The task is to find which of 9 films with (010) faces has an ionisation energy of 6.4 eV, within 0.1 eV. We calculate the ionisation energy for one candidate at a time with PBE+U in SIESTA 5.4.2. All structures used here were first relaxed with PBEsol.

Earlier calculations give the band gap for each of the candidates, as listed below.

```
candidate,crystal structure,film,band gap (eV)
TiGeO4(010),Cmmm,12.9 Å,1.70
Li2FeCoO4(010),C2/m,4.2 Å,0.21
HfTiO4(010),P2_12_12,7.6 Å,2.90
ZrTiO4(010),P2_1/m,7.7 Å,4.01
V2O5(010),Pmmn,5.8 Å,1.76
TiO2(010),Pbca,9.2 Å,3.07
VTlO3(010),Pbcm,21.9 Å,2.85
Ca3MnO4(010),C2/m,8.3 Å,1.21
ScIn2Cu3O6(010),C2/m,14.8 Å,0.85
```

For films with (010) faces, earlier results suggest that the band gap and the ionisation energy rise together: a larger band gap mostly means a higher ionisation energy. The choice of candidate follows this rule.

1. We start with Ca3MnO4(010), which gives 2.1 eV.
2. The value is below the target, so we go to a larger band gap. ZrTiO4(010), with 4.01 eV, gives 7.2 eV.
3. To bring the result down, we choose TiO2(010), whose band gap of 3.07 eV is smaller. Its result is 7.8 eV.
4. The result for TiO2(010) breaks the rule of thumb, a reminder that the band gap is not the only factor. The search continues. To bring the result down, we choose V2O5(010), whose band gap of 1.76 eV is smaller. Its result is 6.3 eV.

With this result, the crystal we were after has been found.